Finding the thickness of a film with (010) faces that gives Cu2SiSeS2 (Imm2) a chosen minimum direct gap

Goal: a minimum direct gap of 0.559 eV for Cu2SiSeS2 (Imm2), within 0.010 eV, by choosing the thickness of a film with (010) faces. Method: vdW-DF-cx, run in SIESTA. The geometries come from an earlier relaxation with HSE06. Only the settings 5.5, 11, 16.5 and 22 Å are open to us.

The first run, at 5.5 Å, gives 0.756 eV.

The first run used an extreme setting. Its value is too high. Only settings on one side remain. The next run uses 11 Å. It gives 0.554 eV. This meets the target within the tolerance. The search took two runs.